### A screen of crystals that contain barium for a chosen formation energy

Which of 12 crystals that contain barium has a formation energy of -3.14 eV/atom, within 0.10 eV/atom? The formation energy is calculated for one candidate at a time with PBEsol in VASP.

Earlier calculations provide the mean nearest-neighbour distance for every candidate, as shown in the following table.

```
candidate,structure,mean nearest-neighbour distance (Å)
BaZrPb6,P4/mmm,3.3352
Ba2TaInO6,P4/mmm,2.1803
BaSc2Si2O8,P-3,1.7663
BaSrPb6,Fm-3m,3.5219
BaSr2TiWO8,R3m,1.9533
Ba2NaCa4LiN2,Amm2,2.7074
BaSrNiBiO6,F-43m,2.1223
Ba2ZrSnO6,P4/mmm,2.2435
Ba3SrTa2O9,P6_3/mmc,2.1545
Cs2Ba2BrCl5,Cmmm,3.0991
BaLi2S2,P-3m1,2.5572
Ba2FeCoO6,Fm-3m,2.0979
```

Among crystals that contain barium, a larger mean nearest-neighbour distance has mostly gone with a higher formation energy in earlier results. This trend guides the choice of candidates.

The search begins with BaLi2S2, which gives -1.63 eV/atom. Because the value is too high, the search turns to BaSc2Si2O8, which has a smaller mean nearest-neighbour distance (1.7663 Å). The calculation gives -3.19 eV/atom. That meets the target of -3.14 eV/atom within the tolerance, and the search stops after two runs.